For GeBi2Te4 (R3m), the biaxial strain in the (0001) plane giving a mean nearest-neighbour distance of 3.075 Å within 0.003 Å is located with optB88-vdW calculations in CP2K. Computations were restricted to -3, -1.5, 0, +1.5 and +3 %.

A first run at 0 % gives 3.082 Å. The value so far is too high. Since stretching a crystal usually moves its atoms apart, the next setting is -3 %, which gives 3.052 Å.

The target lies between the results at -3 % and 0 %, so the next run is at -1.5 %, between them. It gives 3.067 Å. No setting meets the tolerance. The target 3.075 Å lies between the results for the neighbouring settings -1.5 % and 0 %, and neither is close enough. The closest is 0 %, with 3.082 Å. Linear interpolation reaches the target at about -0.7 %.